## Looking through crystals that contain magnesium for the right volume per atom

Goal: find a crystal among 13 crystals that contain magnesium with a volume per atom of 14.76 Å³ ± 1.00 Å³. Each candidate gets its own PBE run in VASP.

The candidates, with their mean atomic mass, which is known already:

| candidate | structure | mean atomic mass (u) |
|---|---|---|
| Mg2O | I4_1/amd | 22 |
| MgFe3O | Pm-3m | 42 |
| MgSiH6O6 | P2_1 | 11 |
| MgH2 | cubic Laves | 9 |
| MgTl2S2 | I4/mmm | 99 |
| MgSn4N | P4/mmm | 86 |
| KMgF3 | P6_3/mmc | 24 |
| MgC2 | fluorite | 16 |
| Mg2O | P4/mmm | 22 |
| Mg2Si3 | R-3c | 27 |
| CsMg3 | P4/mmm | 51 |
| Mg3O | P6_3/mmc | 22 |
| CsNa4Mg3 | Pmmm | 37 |

Among crystals that contain magnesium, a higher mean atomic mass has mostly gone with a larger volume per atom in earlier results, so the search uses that as a guide.

1. CsNa4Mg3 goes first and comes out at 37.08 Å³.
2. That's too high, so next is a crystal with a lower mean atomic mass: MgH2, at 9 u. It gives 8.74 Å³.
3. A linear estimate from the two most recent results suggests a mean atomic mass of approximately 15 u. The nearest remaining candidate is MgC2, with 16 u, which yields 11.05 Å³.
4. The last two results, joined by a straight line, point to a mean atomic mass of about 27 u. Among the candidates left, Mg2Si3 is nearest, with 27 u, and gives 23.72 Å³.
5. The result is above the target, so the next candidate should have a lower mean atomic mass. Mg2O (I4_1/amd) has 22 u and comes out at 13.89 Å³.

With 13.89 Å³, Mg2O (I4_1/amd) meets the target. The search took five runs in all.